Question: at which strain along [001] under uniaxial stress does the mean nearest-neighbour distance of BaCu2O2 (I4_1/amd) reach 2.034 Å, within 0.001 Å? Calculations with optB88-vdW in SIESTA answer it. Runs are possible only at 0, +1, +2 and +3 %.

We start at 0 % and get 2.018 Å. With the value too low, the search turns to +2 %, because stretching a crystal usually moves its atoms apart. The run gives 2.034 Å. This meets the target of 2.034 Å within the tolerance, and the search stops.